Locating a prescribed longitudinal speed of sound among crystals that contain aluminium

The task is to identify, among 8 crystals that contain aluminium, one with a longitudinal speed of sound of 6.0 km/s within 0.1 km/s. Calculations with PET-OMat-S in UPET 0.3.1 are carried out for one candidate at a time.

The table below gives the known mean atomic mass for every candidate.

| candidate | mean atomic mass (u) |
|---|---|
| AlGa4InN6 (Cm) | 42.1 |
| AlNiPt (P3m1) | 93.6 |
| Al2NiRh (P4/mmm) | 53.9 |
| Al3GaIn2P6 (Cm) | 47.2 |
| AlAgTeS (I2_12_12_1) | 73.6 |
| YAl8Ni4 (I4/mmm) | 41.5 |
| AlAgHg2S4 (I-42m) | 83.0 |
| TiAlInP3 (P3m1) | 47.1 |

Among crystals that contain aluminium, earlier results indicate that a higher mean atomic mass mostly goes with a lower longitudinal speed of sound. The selection of candidates is guided accordingly. The first candidate is AlNiPt, whose longitudinal speed of sound comes out as 4.7 km/s. The result lies below the target. Accordingly, AlAgTeS was selected, whose mean atomic mass of 73.6 u is lower. Its calculation yielded 3.7 km/s. The outcome for AlAgTeS departs from the rule of thumb, as it moved away from the target. This shows that mean atomic mass alone does not decide the matter. The search goes on. Since the value falls short of the target, the next candidate was chosen with a lower mean atomic mass. This is YAl8Ni4, at 41.5 u, and the result was 6.9 km/s. The last two results, taken on a straight line, point to a mean atomic mass of approximately 50.5 u. This is best matched among the remaining crystals by Al3GaIn2P6, with 47.2 u. The result was 6.0 km/s. The result matches the target of 6.0 km/s, so this is the crystal that was looked for.